In this example we search for a value of the strain along [0001] under uniaxial stress. At that value, the band gap of ZrGe2N4 (R3m) should be 1.048 eV, give or take 0.010 eV. We use PBEsol in GPAW for every run. Keep in mind that only a few settings are available. They are -1.5, 0, +1.5 and +3 %.

The first run is at 0 %. It gives 0.943 eV. The value falls short of the target. To learn which way to go, we need another point. At −1.5 % we obtain 1.042 eV. This is within the tolerance. So the search stops here.